We sought the biaxial strain in the (0001) plane at which the volume per atom of Zn3CdSe2S2 (P3m1) reaches 22.266 Å³, within 0.050 Å³, using SevenNet-l3i5 calculations in SevenNet. Only the settings -3.6, -2.4, -1.2 and 0 % are accessible in the present set of runs.

We started at −1.2 %, which gives 22.952 Å³. At this stage the result was too high. It is known that stretching a crystal usually gives it more volume, so −3.6 % was chosen next, giving 22.231 Å³. This lies within the tolerance, and the search for 22.266 Å³ ended after two runs.